The task is to find the biaxial strain in its plane at which the band gap of MoO2 (single layer) reaches 1.31 eV, within 0.04 eV. Calculations with HSE06 in VASP answer it. The crystal structures were relaxed beforehand with PBEsol. Only 0, +1, +2 and +4 % can be used. Other settings are not available for runs.

The search starts at 0 %. The result is 1.58 eV. No setting lies past the one used first. That first value was too high. The search can therefore move in one direction only. It moves to +2 %, which gives 1.10 eV. A linear estimate from the last two runs points to about +1.1 %. The closest setting that can be used is +1 %. The result there is 1.33 eV. This is within the tolerance. The search ends.